For Ga2InN3 (Cm), the biaxial strain in the (100) plane is varied until the density reaches 6.32 g/cm³, within 0.02 g/cm³. Each value comes from PBE in VASP. Runs are only possible at the settings -2, -1, 0, +1 and +2 %.

The first run, at 0 %, gives 6.24 g/cm³. So far the result is too low. It is known that stretching a crystal usually lowers its density, so −1 % is the next setting to try. It gives 6.33 g/cm³.

This is within the tolerance, so the search ends. Exactly 6.32 g/cm³ would need about −0.89 %, interpolated from the runs.